Crystals of three elements: search for a set band gap

Among 12 crystals of three elements, a crystal with a band gap of 0.86 eV, within 0.05 eV, was sought. Candidates were calculated one after another with G0W0@r2SCAN in VASP. Structural relaxation had been carried out earlier with a different method, r2SCAN+D3(BJ).

The table below gave the known mean atomic mass of each candidate.

```
candidate,mean atomic mass (u)
AlIn7Te8 (Cm),116
AlPS4 (I222),31
AlIn7Se8 (Cm),91
Ga2TeSe (P-3m1),87
WMoS4 (Cm),68
InBi3Se6 (R3m),122
GeBiTe3 (P-31m),133
Hf3SeS5 (R3),86
Sn4TeS7 (P3m1),69
WMo3Se8 (Imm2),92
In2TeSe (R3m),109
Zr3SeS5 (R3),57
```

In earlier results for crystals of three elements, those with a higher mean atomic mass had mostly shown a smaller band gap. The candidates were selected on this basis.

AlIn7Te8 was calculated first and gave 1.19 eV.

The value lay above the target. InBi3Se6, with a higher mean atomic mass of 122 u, was calculated next and gave 0.89 eV.

The result matched the target of 0.86 eV within the tolerance, so this crystal was the one sought.